Calculations with PBE in VASP are used to find out which pressure brings the density of Zr2Ni (I4/mcm) to 7.511 g/cm³, to within 0.030 g/cm³. No settings other than 0, 1.5, 3 and 6 GPa can be used in the calculations.

Starting at 0 GPa, the calculated value is 7.233 g/cm³. Because pressure raises the density, and the value at this point is too low, it makes sense to move to 1.5 GPa. This run gave 7.324 g/cm³. Following a straight line through the last two points, the target should be reached at about 4.6 GPa. At 6 GPa, the closest setting available, the result is 7.578 g/cm³. The target lies between the results at 1.5 GPa and 6 GPa, so the next run is at 3 GPa, between the two. It gives 7.412 g/cm³. No setting gives a result within the tolerance. The settings 3 GPa and 6 GPa are next to each other, and the target of 7.511 g/cm³ falls between their results. Of the two, 6 GPa comes closest with 7.578 g/cm³, and a linear interpolation places the target at roughly 4.8 GPa.